We look for the thickness of a film with (11-20) faces that gives Cd2PI (P3m1) an electron affinity of 2.8 eV, within 0.1 eV, using PBE0@PBE calculations in GPAW 26.7.0. Before these calculations, the structures had been relaxed with another method, PBEsol. For this exercise, the available settings are limited to 4.3, 6.5, 8.7 and 10.9 Å.

At 10.9 Å, the first run gives 3.4 eV.

Since the starting setting was an extreme one and its result came out too high, the search can only move in one direction. Trying 6.5 Å gives 3.2 eV.

That moved in the right direction, though not far enough. Going further, to 4.3 Å, gives 2.8 eV.

With this, the result is within the tolerance and we stop after three runs.